We search for the biaxial strain in the (0001) plane that brings the maximum atomic spin moment of CaMn2Sb2 (P-3m1) to 3.591 μB. The tolerance is 0.005 μB. All runs use PBEsol in VASP. The settings available for runs are -2.4, -1.6, -0.8 and 0 %, and no others.

The first run, at 0 %, gives 3.664 μB. The first run at an extreme setting gave a value that was too high. This leaves settings on one side only. We therefore try -0.8 %. The result is 3.630 μB. A straight line through the last two runs reaches the target at about -1.72 %. The nearest available setting is -1.6 %. It gives 3.594 μB. This is close enough to the target of 3.591 μB. The search is complete.